Candidates: 10 crystals of space group R-3m. Target longitudinal speed of sound 4.119 km/s ± 0.100 km/s. One calculation per candidate, PET-OMat-S, UPET 0.3.1.

Candidates with their known mean atomic mass:

| candidate | mean atomic mass (u) |
|---|---|
| SrLi2Ga | 42.81 |
| Al3Co2 | 39.76 |
| Al2Cu5Ag | 59.95 |
| Al3Co | 34.97 |
| SrZrBi2 | 149.20 |
| AlPt | 111.03 |
| VGeN2 | 37.90 |
| CoRu3Si8 | 48.90 |
| Sn2PN | 70.60 |
| InBiN2 | 87.95 |

Previous results for crystals of space group R-3m: higher mean atomic mass, mostly lower longitudinal speed of sound. Used to order the candidates. First candidate: InBiN2. Longitudinal speed of sound: 4.863 km/s. Above target. The next candidate, AlPt, has a higher mean atomic mass of 111.03 u and returns 4.170 km/s. AlPt reaches 4.170 km/s, which meets the target. Two runs in total.